Finding the biaxial strain in its plane that gives NbVS4 (single layer) a chosen film height

The aim is to find the biaxial strain in its plane at which NbVS4 (single layer) has a film height of 2.991 Å, within 0.005 Å. The runs were made with LDA in Quantum ESPRESSO 7.5. Runs are possible at 0, +1, +2 and +4 %, and not at any setting in between.

Starting at 0 %, the calculation gives 3.094 Å. The first run used a setting at one end of the available range, and its result was too high. Only settings on one side of it remain, so the next run uses +1 %, which gives 3.071 Å. Drawing a straight line through the two latest points puts the target at roughly +4.5 %. At +4 %, the nearest available setting, the result is 2.994 Å. This is close enough to the target to fall within the tolerance, and the search finishes with three runs.

All runs from the preceding steps appear in the table below, kept in the order in which they were made.

```
strain (%)  height (Å)
0                3.094
1                3.071
4                2.994
```